The question here is the pressure at which SiGe7 (Cm) attains a density of 4.98 g/cm³, within 0.01 g/cm³, and it is answered by calculations with PET-OMAD-S in UPET. Runs could be performed at 0, 1, 2 and 4 GPa and at no other settings.

A first calculation at 4 GPa gives 5.25 g/cm³. Here the value was too high, and pressure raises the density. The next setting chosen on that basis was 2 GPa, giving 5.12 g/cm³.

The last two runs, joined by a straight line, point to about -0.2 GPa. The closest available setting, 0 GPa, gives 4.98 g/cm³. Since this is within the tolerance of the target value, the search was complete after three runs.

All of the runs just described appear in the table below, arranged in the order they were performed.

\begin{tabular}{lr}
\hline
pressure (GPa) & density (g/cm³) \\
\hline
4 & 5.25 \\
2 & 5.12 \\
0 & 4.98 \\
\hline
\end{tabular}